At what pressure does Ni3AgSn2Sb (Cm) attain a volume per atom of 17.672 Å³, to within 0.100 Å³? Calculations with SevenNet-l3i5 in SevenNet are used to answer this. Within this study, a crystal can be evaluated at 0, 4, 8, 12 and 16 GPa only.

A first calculation is made at 4 GPa and returns 17.025 Å³. So far the value is too low. It is known that pressure lowers the volume per atom. The search therefore moves to 0 GPa, and the result is 17.709 Å³. This agrees with the target of 17.672 Å³ within the tolerance, and the search ends after two runs. Interpolated between the runs, the setting that gives exactly 17.672 Å³ lies near 0.22 GPa.